**Finding the strain along [100] under uniaxial stress that gives La2I3Cl3 (Amm2) a chosen volume per atom**

Using PBE+D3(BJ) in the unnamed code, we look for the strain along [100] under uniaxial stress at which La2I3Cl3 (Amm2) reaches a volume per atom of 31.19 Å³, allowing a deviation of 0.03 Å³. We cannot choose the setting freely, because runs are possible only at -1.5, -0.75, 0, +0.75 and +1.5 %.

The search begins at +1.5 %, where the value is 31.68 Å³. Our current result is too high. We know from physics that stretching a crystal usually gives it more volume. This points to 0 % as the next setting, and the calculation gives 31.43 Å³. Drawing a straight line through the last two results, we expect the target near -1.44 %. We run the closest available setting, -1.5 %, and obtain 31.17 Å³. This agrees with the target within the tolerance, which concludes the search.